This experiment searches 10 films that contain niobium for an electron affinity of 4.33 eV, with a tolerance of 0.06 eV. The electron affinity of each candidate is obtained separately with r2SCAN in VASP 6.6.1. The mean nearest-neighbour distance of each candidate is known from earlier calculations and is listed below.

```
candidate       crystal structure    film  mean nearest-neighbour distance (Å)
NbN(110)                   I4_1md   5.1 Å                                 2.11
Nb2O5(010)                   Pmmn  12.9 Å                                 1.86
YNbO4(001)                   P2/c  10.5 Å                                 1.94
NbVO4(100)                P-42_1m   4.7 Å                                 1.86
NbSi2BiO8(100)              I-4m2  10.2 Å                                 1.72
HfNbO4(100)               P-42_1m   9.6 Å                                 1.95
LiNbO3(11-20)                 R3c   7.7 Å                                 1.88
NbVO5(010)                     Cm   9.3 Å                                 1.74
TaNbAsP(010)                   Pc   9.6 Å                                 2.50
Sc2TaNbO8(001)               Immm   6.8 Å                                 1.97
```

Within films that contain niobium, the mean nearest-neighbour distance and the electron affinity have so far tended to move in opposite directions, those with a larger mean nearest-neighbour distance mostly having a smaller electron affinity. This informs the selection.

First to be calculated is NbVO5(010), with 5.02 eV.

The result exceeds the target. The next candidate therefore has a larger mean nearest-neighbour distance: HfNbO4(100) (1.95 Å), which gives 3.81 eV.

Too low. Moving to a smaller mean nearest-neighbour distance, the search takes Nb2O5(010), whose mean nearest-neighbour distance is 1.86 Å, and obtains 4.32 eV.

This crystal meets the target of 4.33 eV, which concludes the search after three runs.